The question in this part is which of 8 crystals of space group I4/mmm that contain calcium has a longitudinal speed of sound of 3.4 km/s, within 0.2 km/s, where the longitudinal speed of sound is calculated for one candidate at a time with MACE-MPA-0 in MACE 0.3.16. Since the mean atomic mass is already available for every candidate, it is given in the following table.

| candidate | mean atomic mass (u) |
|---|---|
| Ba2SrCaTi4O12 | 39.3 |
| BaCaPd4As4 | 90.3 |
| Ca2ZnCl2O2 | 35.5 |
| SrCaSb | 83.2 |
| Sr3Ca5 | 57.9 |
| Ca3Ru2O7 | 36.2 |
| Ca4ZnO5 | 30.6 |
| CaGe2 | 61.8 |

The choice of candidates was guided by earlier results for crystals of space group I4/mmm that contain calcium, which show that those with a higher mean atomic mass mostly have a lower longitudinal speed of sound. Starting with CaGe2, the longitudinal speed of sound comes out as 3.9 km/s. Because the last result is too high, SrCaSb was taken next, as its mean atomic mass of 83.2 u is higher, and the calculation gives 4.0 km/s. Contrary to the rule of thumb, the result for SrCaSb went away from the target, showing that the mean atomic mass is not all that counts, and so the search carries on. Since the result is too high, I chose a crystal with a higher mean atomic mass next, namely BaCaPd4As4 (90.3 u), and it gives 3.4 km/s. This is close enough to the target of 3.4 km/s, so this crystal is the one that was sought, found after three runs.